Finding the strain along [0001] under uniaxial stress at which Sn4SeS7 (R3m) reaches a target band gap

Finding the strain along [0001] under uniaxial stress at which the band gap of Sn4SeS7 (R3m) is 0.873 eV, within 0.008 eV, took several PBE calculations in VASP, which I describe below. Runs are possible only at -2, -1, 0, +1 and +2 %, so that is the set of settings to choose from.

I started at 0 % and got 0.966 eV.

This was above the target, but with only one run I could not tell which direction to take, so I tried +1 % next and got 1.017 eV.

A straight line through the last two runs reaches the target at about -1.8 %, and the nearest setting available is -2 %, which gave 0.870 eV.

Since this lies within the tolerance, the search was complete after three runs.